This search looks for the volume per atom that brings the pressure of Rh (Pm-3m) to -3 GPa within 2 GPa, using VASP with r2SCAN. Only the following settings are available for runs: 14.615, 15.251, 16.312 and 17.792 Å³.

Our first setting is 14.615 Å³, which gives 22 GPa. We know that a smaller volume means a higher pressure. With the current value too high, the workflow steps to 16.312 Å³ and obtains -4 GPa. Since the value is within the tolerance, the workflow stops at this point. Exactly -3 GPa would correspond to about 16.247 Å³, going by interpolation between the runs.